Tuning the minimum direct gap of ZnO (zinc blende) by varying the thickness of a film with (110) faces

The question was at which thickness of a film with (110) faces ZnO (zinc blende) would have a minimum direct gap of 1.35 eV, to within 0.02 eV. Calculations with PBE in VASP were used to answer it. The only settings at which runs could be carried out were 4.9, 6.5, 8.2 and 9.8 Å.

A first run was made at 8.2 Å. It gave 1.23 eV.

The value was below the target. Since one run could not show the direction, a second run was made at 9.8 Å, which gave 1.15 eV.

The last step had moved the result away from the target, so the search turned to the other side. The run at 4.9 Å gave 1.50 eV.

The target was enclosed by the runs at 4.9 Å and 8.2 Å. A run at 6.5 Å, between them, gave 1.35 eV.

As this was close enough to 1.35 eV, the search was finished.